We run UPET with PET-OMat-S on BaS (rock salt) and change the pressure until the density lands on 4.320 g/cm³, within 0.007 g/cm³. Here the calculations cover 0, 0.5, 1 and 1.5 GPa and no other settings.

We start at 0 GPa and get 4.178 g/cm³. Right now we are too low. Here the physics helps: pressure raises the density. That points us to 0.5 GPa, which gives 4.228 g/cm³.

Fitting a straight line to the last two results, we land at roughly 1.42 GPa. The closest setting is 1.5 GPa, and there we get 4.323 g/cm³. This one lands close enough to 4.320 g/cm³, inside the tolerance, and the search ends.